Screening crystals that contain indium for a target formation energy

Which of 11 crystals that contain indium has a formation energy of -0.37 eV/atom, within 0.04 eV/atom? The formation energy is calculated with PBE in CP2K, one candidate at a time.

For every candidate, the mean atomic mass is known in advance, as listed here.

```
candidate           mean atomic mass (u)
GaInN2 (Pna2_1)                     53.1
In2NiSn (P3m1)                     101.8
GaInNi2Cu2 (P-6m2)                  71.5
YGaInN3 (Imm2)                      52.6
Ga3In4BN8 (Pm)                      49.5
ScAlIn2N4 (Cm)                      44.7
Sc3AlIn2N6 (C2/m)                   39.6
GaIn5SbN5 (P3m1)                    69.6
Ca4InBi (P4mm)                      80.7
InAuSn2 (Heusler)                  137.3
Al4GaIn2N7 (Imm2)                   36.1
```

As a guide, earlier data on crystals that contain indium show that the formation energy is mostly higher for those whose mean atomic mass is higher.

The search starts with Sc3AlIn2N6, which gives -0.97 eV/atom. The value lies below the target, so Ca4InBi, whose mean atomic mass is higher at 80.7 u, is calculated next. It gives -0.52 eV/atom. Linear estimation from the last two results places the target near a mean atomic mass of 94.4 u. The closest remaining candidate is In2NiSn, at 101.8 u, which gives 0.08 eV/atom. The search ends without a match. From the results so far and the rule that guided the search, the wanted crystal should have a mean atomic mass between 80.7 u and 101.8 u, but none of the untried candidates lies in that interval. The closest result was that of Ca4InBi, at -0.52 eV/atom.